Selecting a crystal by effective electron mass among crystals of four elements

Question: which of the 8 crystals of four elements has an effective electron mass of 0.239 mₑ, within 0.010 mₑ? The effective electron mass is calculated with r2SCAN in VASP 6.6.1, one candidate at a time.

Minimum direct gap of the candidates, from earlier calculations:

| candidate | structure | minimum direct gap (eV) |
|---|---|---|
| Zn5PbSe3S3 | Cm | 2.0 |
| Cd4HgTe3Se2 | Imm2 | 0.5 |
| Rb2Mg2SbP | P4mm | 1.6 |
| ZrSiGe2O6 | Pmm2 | 2.7 |
| ZnHg2PbS4 | R3m | 0.8 |
| La2YAl3O9 | P4/mmm | 4.1 |
| LiGaSiO4 | C2/m | 4.4 |
| Al2GaP2N | P3m1 | 0.6 |

The choice is guided by earlier results for crystals of four elements, in which those with a larger minimum direct gap mostly also have a larger effective electron mass. First candidate: ZnHg2PbS4, with an effective electron mass of 0.162 mₑ. Too low, so a crystal with a larger minimum direct gap is next: Rb2Mg2SbP, with minimum direct gap 1.6 eV. It gives 0.209 mₑ. A straight line through the last two results puts the target at a minimum direct gap of about 2.1 eV. Nearest among those left: Zn5PbSe3S3 (2.0 eV), which gives 0.233 mₑ. This meets the target of 0.239 mₑ, so the search ends with this crystal.